The density of NbAlO4 (P-4m2) as a function of pressure

I looked for the pressure at which NbAlO4 (P-4m2) has a density of 5.212 g/cm³, allowing 0.020 g/cm³ either way, and used PBEsol in Quantum ESPRESSO for every run. The settings are limited to 0, 5, 10 and 20 GPa, so any run has to use one of them.

At 20 GPa, the first run gave 5.680 g/cm³.
The value so far is too high. Since pressure raises the density, I moved to 5 GPa, which gave 5.349 g/cm³.
The last two runs put the target at about -1.2 GPa on a straight line. At 0 GPa, the nearest available setting, I got 5.219 g/cm³.
Since this lies within the tolerance, no further runs were needed. The search took three runs in total.